### Selecting from films that contain germanium by work function

We search 14 films that contain germanium for a work function of 4.625 eV within 0.040 eV, calculating each candidate separately with PBE in Quantum ESPRESSO. From earlier calculations, the mean nearest-neighbour distance of every candidate is known:

\begin{tabular}{lrrr}
\hline
candidate & crystal structure & film & mean nearest-neighbour distance (Å) \\
\hline
Ge3Pb3S2O10(010) & – & 10 Å, S at the surface & 2.0286 \\
VMoGe4(010) & P2\_1/m & 6.9 Å & 2.5508 \\
Ge3S2O4(001) & – & 9 Å, S at the surface & 1.9169 \\
Si2GeC5(010) & Cm & 7.5 Å & 1.6816 \\
ZrTiGe2(11-20) & R-3m & 5.7 Å & 2.5858 \\
SiGePb4(101) & P4/mmm & 8.3 Å & 2.9982 \\
NiPdGe(001) & P4/nmm & 12.6 Å & 2.4510 \\
GeBi2Te2S2(10-11) & R-3m & 3.5 Å & 2.6641 \\
NbIrGe(010) & Pnma & 7.8 Å & 2.5205 \\
Ta2NbGe6(001) & C222 & 6.8 Å & 2.6582 \\
Pt4Si2GePb(010) & – & 12 Å, Pb at the surface & 2.4474 \\
Pt3Ge2(100) & Cmcm & 7.1 Å & 2.5090 \\
Ta2NbSi3Ge3(001) & C2 & 6.7 Å & 2.6253 \\
Pt2SiGe(100) & Pmma & 9.9 Å & 2.4665 \\
\hline
\end{tabular}

Among films that contain germanium, a larger mean nearest-neighbour distance mostly goes with a smaller work function, according to earlier results. The search uses this to pick candidates. The search begins with Si2GeC5(010), which gives 4.984 eV. The result exceeds the target. We pick Ge3S2O4(001), with a larger mean nearest-neighbour distance of 1.9169 Å, and obtain 4.636 eV. This crystal reaches the target of 4.625 eV within the tolerance, and the search stops.